Young's modulus across crystals of space group P3m1 that contain platinum: finding a suitable candidate

Target: a Young's modulus of 212.29 GPa, within 8.00 GPa. Candidates: 9 crystals of space group P3m1 that contain platinum. Method: PBEsol in VASP, one crystal per run. From earlier calculations, the formation energy of each candidate is already known:

| candidate | formation energy (eV/atom) |
|---|---|
| Ba2NiPtO6 | −1.7222 |
| CoNiPt | 0.0140 |
| NiPtRu2 | 0.0342 |
| FeNiPt | −0.0447 |
| Al3NiPt | −0.8020 |
| AlCuPt2 | −0.3263 |
| Pt2Te2SeS | −0.3872 |
| Al3CuPt | −0.6071 |
| AlCuPt | −0.3463 |

Earlier results for crystals of space group P3m1 that contain platinum show that those with a higher formation energy mostly have a higher Young's modulus. We use this to guide the choice of the next candidate.

The calculation for AlCuPt, our first candidate, returns 158.02 GPa.

That is below the target, so the next candidate should have a higher formation energy: CoNiPt, whose formation energy is 0.0140 eV/atom. It gives 300.07 GPa.

According to a straight line through the two most recent results, the target corresponds to a formation energy of about −0.2086 eV/atom. The candidate closest to this value is AlCuPt2, with −0.3263 eV/atom, and it produces 205.91 GPa.

This crystal meets the target of 212.29 GPa within the tolerance, so it is the one we were looking for, found after three runs.